Which of the 11 crystals of space group Cmmm has a Debye temperature of 379.77 K? A result within 10.00 K is accepted, and the Debye temperature is obtained for each candidate separately from MACE-MPA-0 calculations in MACE. Earlier calculations provide the mean nearest-neighbour distance for every candidate, as given in the following table.

| candidate | mean nearest-neighbour distance (Å) |
|---|---|
| HfSiO4 | 1.8483 |
| Fe4Co3Pt | 2.4954 |
| Fe4Co3Ni | 2.4701 |
| Hf3NbO8 | 2.1840 |
| LuNbO4 | 2.0398 |
| Hf3TiGe4 | 2.6493 |
| TiTa2NbO8 | 2.0104 |
| Fe2CoPt | 2.6078 |
| Fe4Co3Pd | 2.4843 |
| SiGe2SnO8 | 1.8741 |
| Fe2CoCu | 2.5248 |

Among crystals of space group Cmmm, a larger mean nearest-neighbour distance has mostly been found to go with a lower Debye temperature. The choice of candidates is guided accordingly. For Fe4Co3Pt, taken first, the Debye temperature comes out as 403.62 K. This is too high, so a crystal with a larger mean nearest-neighbour distance is taken next: Fe2CoCu, whose mean nearest-neighbour distance is 2.5248 Å. It gives 402.20 K. A value above the target calls for a crystal with a larger mean nearest-neighbour distance. The choice falls on Fe2CoPt (2.6078 Å), which yields 375.83 K. This crystal is therefore the one sought, and the search is ended.